Calculations with optB88-vdW in CP2K are carried out at several settings of biaxial strain in the (0001) plane in order to determine where the minimum direct gap of Sc3AlInN5 (R3m) reaches 1.45 eV, within 0.01 eV. Prior to these calculations, all structures were relaxed with PBEsol. Runs can be carried out at 0, +1, +2 and +3 % only.

The first run, at 0 %, gives 1.38 eV. At the extreme setting used first, the computed value is too low. The remaining settings lie on a single side, and +2 % is taken next. It gives 1.52 eV.

A straight line through the last two runs reaches the target at about +1.0 %. The nearest available setting is +1 %, which gives 1.45 eV. This is sufficiently close to 1.45 eV, and the search concludes at this point.